### Adjusting share of Al replaced by B to reach a chosen formation energy in Al3Ga3Sb5As (Cm)

Goal: a formation energy of 0.1492 eV/atom (within 0.0200 eV/atom) for Al3Ga3Sb5As (Cm), to be reached by adjusting the share of Al replaced by B. All runs used LDA in the unnamed code. We could run the calculations at 0, 33.3, 66.7 and 100 %, and at no other settings.

Run 1 was made at 0 % and gave −0.1519 eV/atom. The first run had used a setting at one end of the range, and its result was too low. Only settings on one side were left, so 33.3 % came next. It gave −0.0098 eV/atom. A straight line through the last two runs reached the target at about 71 %. The nearest available setting was 66.7 %, which gave 0.1380 eV/atom. The search ended here, since the result was inside the tolerance. Total: three runs.